# On the pressure at which VO (I4/mmm) attains a set volume per atom

At which pressure does the volume per atom of VO (I4/mmm) come to 9.63 Å³, within 0.02 Å³? Calculations with PBE, run in VASP, are used to answer this. Calculations are possible at 0, 2, 4 and 8 GPa and at no other setting.

The first run is made at 4 GPa. Result: 9.57 Å³.
The value so far is too low. Since pressure lowers the volume per atom, 0 GPa was run next. It gave 9.77 Å³.
The last two runs, joined by a straight line, point to about 2.8 GPa. At 2 GPa, the nearest available, 9.67 Å³ is obtained.
A target of 9.63 Å³ falls between the results of the adjacent settings 2 GPa and 4 GPa. Both miss the tolerance. The best available is 2 GPa, at 9.67 Å³. The target is reached at about 2.8 GPa on a straight line between the two results.